To find the share of Sn replaced by Hf giving SiGeSn2O8 (I-4) an effective electron mass of 0.289 mₑ (tolerance 0.030 mₑ), a series of mBJ calculations was carried out in VASP. These calculations start from structures that had already been relaxed with PBEsol. Results can only be obtained for 0, 25, 50, 75 and 100 %.

At 50 %, the first calculation gives 0.455 mₑ. As the result is too high and the direction is not yet known, a further run is made at 100 %. This gives 1.486 mₑ. This moved away from the target. A run on the other side, at 25 %, gives 0.368 mₑ. The last step went the right way but not far enough, so the next run is at 0 %. It gives 0.303 mₑ. As this is within the tolerance around the target, the search ends.

All runs described above are listed below in the order in which they were carried out.

```
share replaced (%),electron mass (mₑ)
50,0.455
100,1.486
25,0.368
0,0.303
```